Selection from crystals that contain germanium for a given formation energy

Looking among 11 crystals that contain germanium for a formation energy of -0.85 eV/atom within 0.08 eV/atom. Formation energy is calculated for one candidate at a time, with SevenNet-0 in SevenNet.

The mean nearest-neighbour distance of each candidate is known from earlier calculations.

\begin{tabular}{lr}
\hline
candidate & mean nearest-neighbour distance (Å) \\
\hline
SiGeSnS6 (P2) & 2.2010 \\
Ni4Pt2Si5Ge (Pm) & 2.3742 \\
SrCa6Ge (P4/mmm) & 3.5271 \\
Si2GeN4 (Pm) & 1.7614 \\
CoNiRuGe6 (P3m1) & 2.4704 \\
YTaGe2O8 (I-4) & 1.8578 \\
MgGe2O5 (Cmcm) & 1.8846 \\
Cu2GeSnO6 (R3) & 1.9344 \\
Ge3SnTe4 (Cmmm) & 3.0227 \\
Si3Ge3N8 (P-6) & 1.7748 \\
Li2MgGeO4 (C2/m) & 1.9860 \\
\hline
\end{tabular}

Earlier results for crystals that contain germanium show that those with a larger mean nearest-neighbour distance mostly have a higher formation energy. This guides the choice.

1. Run 1 is SiGeSnS6, with formation energy at -0.22 eV/atom.
2. To bring the result down, Si3Ge3N8 was tried, having a smaller mean nearest-neighbour distance of 1.7748 Å. It gives -0.62 eV/atom.
3. This is too high, so a crystal with a smaller mean nearest-neighbour distance is taken next: Si2GeN4, whose mean nearest-neighbour distance is 1.7614 Å. It gives -0.80 eV/atom.

It is within tolerance, so this is the crystal sought.